It was to be determined which of 9 crystals of space group Cm has a band gap of 0.440 eV within 0.040 eV. Candidates were calculated one after the other using GPAW at the PBE level. All structures had been relaxed previously, using r2SCAN+D3(BJ). The mean atomic mass was available for every candidate in advance and is tabulated below.

| candidate | mean atomic mass (u) |
|---|---|
| In4TeSe2S | 97.1 |
| Ta2W2TeSe7 | 117.5 |
| ZrHf3Te3Se3S2 | 109.2 |
| WMoS4 | 68.0 |
| ZrHf3Te5Se3 | 125.1 |
| TiPt2Se4S2 | 90.9 |
| ZrHf3Se3S5 | 85.3 |
| WMo3Se2S6 | 68.5 |
| W4SeS7 | 86.6 |

Since, for crystals of space group Cm, a higher mean atomic mass has mostly been accompanied by a smaller band gap in earlier results, candidates are chosen with this in view.

The search was started with ZrHf3Te5Se3. Its band gap was found to be 0.000 eV. A result below the target was obtained, so In4TeSe2S was selected, having a lower mean atomic mass of 97.1 u. The calculation gave 0.464 eV. This crystal meets the tolerance and is recorded as the result of the search, which required two runs.